## Target mean nearest-neighbour distance among crystals of space group R-3m

The 16 crystals of space group R-3m are searched for a mean nearest-neighbour distance of 2.5178 Å, within 0.0300 Å, by calculating one candidate at a time with PBE+D3(BJ) in VASP.

Already known for all candidates is the mean atomic mass:

| candidate | mean atomic mass (u) |
|---|---|
| Sc2Te3 | 94.54 |
| NiI2 | 104.16 |
| TaSe2 | 112.96 |
| GeBi2I2 | 148.88 |
| In4Te3 | 120.30 |
| Mo2PSe2 | 76.16 |
| CdPtBr6 | 98.36 |
| As8S9 | 52.23 |
| InAgO2 | 63.67 |
| Sb10Se3 | 111.89 |
| Sc2As2Te3 | 88.94 |
| MnBi2Te4 | 140.47 |
| Sc2Sb2Te3 | 102.32 |
| LiLaBr4 | 77.58 |
| Sb2Se3 | 96.09 |
| NiCl2 | 43.20 |

The choice is guided by earlier results for crystals of space group R-3m: where the mean atomic mass is higher, the mean nearest-neighbour distance is mostly larger as well.

The search starts with In4Te3, whose mean nearest-neighbour distance comes out as 3.0676 Å.

Too high. Next is As8S9, whose mean atomic mass is lower at 52.23 u, giving 2.5236 Å.

The value falls inside the tolerance, so the search stops with this crystal.